### Searching crystals of space group P3m1 for a target basal-plane lattice thermal conductivity at 300 K

Here the task is to find, among 9 crystals of space group P3m1, a crystal with a basal-plane lattice thermal conductivity at 300 K of 114 W/(m K), within 4 W/(m K). The basal-plane lattice thermal conductivity at 300 K is calculated in UPET 0.3.1 with PET-MAD-S 1.6, candidate by candidate.

The search can draw on the mean atomic mass of each candidate, already known and given in the table below.

| candidate | mean atomic mass (u) |
|---|---|
| ZnCd2S3 | 64 |
| MgCdSe2 | 74 |
| ScAl3N4 | 23 |
| GaIn5P6 | 69 |
| MgZnSe2 | 62 |
| Ga2InP3 | 58 |
| Al2GaInN4 | 37 |
| Al2SbP | 52 |
| AlB3N4 | 14 |

Previous results for crystals of space group P3m1 show mean atomic mass and basal-plane lattice thermal conductivity at 300 K mostly moving in opposite directions, those with a higher mean atomic mass having a lower basal-plane lattice thermal conductivity at 300 K. This guides the selection. The search starts with ZnCd2S3, which gives 7 W/(m K). This is too low, so a crystal with a lower mean atomic mass comes next: Al2GaInN4, with a mean atomic mass of 37 u. It gives 104 W/(m K). To raise the value, a crystal with a lower mean atomic mass is needed. ScAl3N4, with 23 u, gives 113 W/(m K). With this result the search is complete after three runs, and this crystal is the one sought.